This brief records a search among 8 crystals of three elements for a minimum optical phonon frequency of 139.0 cm⁻¹ (tolerance 3.0 cm⁻¹). Each candidate is calculated in turn with Quantum ESPRESSO 7.5 at the PBEsol level. The bulk modulus of each candidate is known from earlier calculations and is listed below.

| candidate | bulk modulus (GPa) |
|---|---|
| AlB2N3 (I-4m2) | 301.97 |
| AlGaBi2 (I-42d) | 42.44 |
| TaGaRu2 (Heusler) | 266.41 |
| ScInN2 (P4/mmm) | 194.48 |
| HfInAu (half-Heusler) | 126.13 |
| SrSb2O6 (P-31m) | 96.44 |
| BaMg2Si2 (I4/mmm) | 53.08 |
| ZrSiO4 (I4_1/a) | 242.42 |

Previous calculations on crystals of three elements show that a higher minimum optical phonon frequency is mostly found together with a higher bulk modulus. The next candidate is chosen with this in mind.

For the first candidate, BaMg2Si2, the minimum optical phonon frequency comes out as 112.2 cm⁻¹.

The last value being too low, SrSb2O6 follows, with a higher bulk modulus of 96.44 GPa. It returns 124.1 cm⁻¹.

Drawing a straight line through the last two points gives a bulk modulus of approximately 150.73 GPa. Among the candidates not yet calculated, HfInAu (126.13 GPa) is nearest, and it gives 138.0 cm⁻¹.

Since the value is sufficiently close to the target of 139.0 cm⁻¹, this is the crystal that was being looked for. The search required three runs.